Runs with r2SCAN in VASP are used to pin down the biaxial strain in the (001) plane at which the density of Cr4BC (I422) equals 7.04 g/cm³, to within 0.01 g/cm³. For reference, the available settings are -0.8, 0, +0.8 and +1.6 %, and no others.

At 0 % the calculation returns 7.10 g/cm³.

+0.8 % was chosen next because stretching a crystal usually lowers its density and the last value was too high. It comes out at 7.04 g/cm³.

Inside the tolerance, so no further runs are needed. Two runs in all.